You vary the strain along [110] under uniaxial stress for RuSi (CsCl type) until its volume per atom comes to 12.648 Å³ within 0.005 Å³. The calculations run in Quantum ESPRESSO with PBE. For this task, you pick your runs from -3, -2, -1 and 0 % and from nothing else.

The search begins at -1 %, which gives 12.617 Å³.

The current value is too low. From physics we know that stretching a crystal usually gives it more volume, so 0 % is the sensible next choice. It yields 12.647 Å³. The run at 0 % gives 12.647 Å³, close enough to 12.648 Å³. You stop here after two runs.